For GeSe (single layer), the biaxial strain in its plane that brings the ionisation energy to 4.112 eV within 0.050 eV was sought through calculations with r2SCAN in VASP. The geometries were taken from an earlier relaxation with PBE. The settings available for the runs are limited to -3, -1.5, 0, +1.5 and +3 %.

The first run, at +1.5 %, gave 4.870 eV. The result exceeds the target. Since one run cannot indicate the direction, a further run was made at +3 %, which yielded 5.082 eV. A linear estimate from the last two runs places the target near -3.9 %. The run was made at -3 %, the closest setting available, and gave 4.122 eV. This result is within the tolerance, so the search was concluded.

The calculations described above are collected in the table that follows, in the order in which they were made.

```
strain (%)  ionisation energy (eV)
1.5                          4.870
3                            5.082
-3                           4.122
```